To find the strain along the line at right angles to a shortest lattice vector under uniaxial stress at which the minimum direct gap of WMoS4 (single layer) comes to 1.76 eV within 0.01 eV, we ran PBE calculations in Quantum ESPRESSO. Structure relaxation had been done in advance, with PBEsol. Calculations could be set up at 0, +1.5, +3 and +6 % and at no other settings.

At 0 %, the first calculation gave 1.82 eV.

After the first run at the end of the range gave too high a value, the only settings left were on one side of it. We ran +1.5 % next. The result was 1.76 eV. That result met the target of 1.76 eV, and no further runs were made.